# Screening crystals that contain aluminium for a target effective hole mass

We sought, among 11 crystals that contain aluminium, a crystal with an effective hole mass of 1.85 mₑ to within 0.06 mₑ. Candidates were calculated one after another with WC using SIESTA. Earlier calculations provide the band gap for all candidates, as summarised below.

| candidate | structure | band gap (eV) |
|---|---|---|
| Al2Ga3InN6 | P31m | 2.1 |
| GaAlP2 | Cm | 1.5 |
| AlGa2As2P | P3m1 | 1.0 |
| AlInAs2 | I-42d | 0.8 |
| Al7Sb2As2P3 | R3m | 0.3 |
| Y2ScAlO6 | R3 | 4.6 |
| TaAlO4 | Cmmm | 1.8 |
| La2ScAlO6 | C2/m | 3.9 |
| AlGaIn2O6 | R3 | 1.9 |
| Al3GaAg4O8 | R-3m | 1.2 |
| Al3Ga2As4P | Imm2 | 1.2 |

Among crystals that contain aluminium, a larger band gap has mostly been found together with a larger effective hole mass in earlier results, and the selection of candidates was guided accordingly.

The search started with AlInAs2, whose effective hole mass comes out as 0.17 mₑ.

With the value below the target, the search moved to La2ScAlO6, a crystal with a larger band gap (3.9 eV), which gives 1.44 mₑ.

As the result falls short of the target, we turned to a crystal with a larger band gap, namely Y2ScAlO6 (4.6 eV), which yields 1.81 mₑ.

This agrees with the target of 1.85 mₑ within the tolerance, so this crystal is the one sought, identified after three runs.